# Screening crystals that contain selenium for a wanted value of the elastic constant C11

The elastic constant C11 is to be calculated with PET-MAD-S 1.6+D3(BJ) in UPET, one crystal at a time, until one of 10 crystals that contain selenium is found with a value of 77.3 GPa, within 1.0 GPa. Before the search starts, the volume per atom of the candidates is already available from earlier calculations. The values are collected here.

| candidate | structure | volume per atom (Å³) |
|---|---|---|
| Ga2In2SeS3 | P3m1 | 24.5 |
| Sb2Se3 | R-3m | 27.1 |
| GaInTeSe | P3m1 | 29.8 |
| Ga4TeSe2S | R3m | 24.9 |
| Zn5Te3Se2 | R3m | 25.7 |
| SnSeS | P3m1 | 24.4 |
| Cd3Hg2SeS4 | I-4m2 | 26.0 |
| BiSb3Te5Se | R3m | 32.2 |
| SbAsTe2Se | R3m | 28.7 |
| Cd4HgTe3Se2 | R3m | 32.1 |

Among crystals that contain selenium, a larger volume per atom has mostly gone together with a lower elastic constant C11 in earlier results. The search uses this as a guide.

The first candidate is Zn5Te3Se2, with an elastic constant C11 of 94.3 GPa. The value is too high. We move to a larger volume per atom and take SbAsTe2Se (28.7 Å³), which gives 70.3 GPa. A straight line through the last two results puts the target at a volume per atom of about 27.8 Å³. Of the remaining candidates, Sb2Se3 comes nearest (27.1 Å³), and it gives 77.4 GPa. With this the search is complete. This crystal meets the target of 77.3 GPa within the tolerance.